The energy above the bulk of sheets that contain sulfur: a targeted search

The question addressed here is which of 10 sheets that contain sulfur reaches an energy above the bulk of 0.42 J/m², allowing a deviation of 0.01 J/m². Candidates were calculated singly with r2SCAN+D3(BJ) in VASP.

For each candidate, the mean nearest-neighbour distance has already been calculated. These values are collected below.

```
candidate	form	mean nearest-neighbour distance (Å)
ZrSn3S8	2 layers	2.56
ZrS2	2 layers	2.56
Hf2TiSe3S3	2 layers	2.52
SnS2	4 layers	2.57
ReMoSeS3	3 layers	2.40
HfS2	single layer	2.54
Sn3Se5S	single layer	2.66
ZrHfSe3S	3 layers	2.61
HfSn3S8	single layer	2.56
TiSn2Se3S3	single layer	2.53
```

In earlier results for sheets that contain sulfur, crystals with a larger mean nearest-neighbour distance have mostly shown a lower energy above the bulk. This observation is used to choose among the candidates.

The search begins with TiSn2Se3S3, which gives 0.30 J/m².

As the result falls short of the target, the search moves to a smaller mean nearest-neighbour distance. The next candidate, ReMoSeS3 (2.40 Å), yields 0.49 J/m².

The next candidate is Hf2TiSe3S3, selected for its larger mean nearest-neighbour distance of 2.52 Å, since the previous value was too high. Its result is 0.37 J/m².

The search ends here without a match. Going by the results so far and the rule that guided the search, the wanted crystal should have a mean nearest-neighbour distance between 2.40 Å and 2.52 Å, but none of the untried candidates falls in that range. The closest result was that of Hf2TiSe3S3, at 0.37 J/m².